Using VASP 6.6.1 with PBEsol, the effective electron mass is calculated for one candidate at a time, to find which of 11 crystals that contain tin has a value of 0.325 mₑ, within 0.020 mₑ. A separate method, PBE, was used to relax the crystal structures before these calculations were made. The table below lists the minimum direct gap of each candidate, taken from earlier calculations.

\begin{tabular}{lr}
\hline
candidate & minimum direct gap (eV) \\
\hline
SrCaTiSnO6 (I-4) & 2.9 \\
Ba3ZrSnPbO9 (Amm2) & 1.0 \\
Si4SnC5 (P3m1) & 2.3 \\
MgZnSn4O10 (Amm2) & 1.3 \\
SnSiO4 (C222\_1) & 2.9 \\
Ba7CaSn8O24 (Pm-3m) & 0.4 \\
Si2GeSnO8 (Cmmm) & 2.1 \\
HfSi2SnO8 (Cmmm) & 2.5 \\
SnPbCl4 (R-3m) & 3.0 \\
Al2GeSnO6 (R3) & 1.9 \\
Ti2Sn3O10 (P-42\_1m) & 1.4 \\
\hline
\end{tabular}

Earlier results for crystals that contain tin show that those with a larger minimum direct gap mostly also have a larger effective electron mass. This was used to guide the choice of candidates.

The first calculation is for Si2GeSnO8 and gives 0.284 mₑ.

The value is too low. The next choice is therefore Si4SnC5, which has a larger minimum direct gap of 2.3 eV, and its result is 0.328 mₑ.

With this value inside the tolerance, this crystal is the one that was looked for.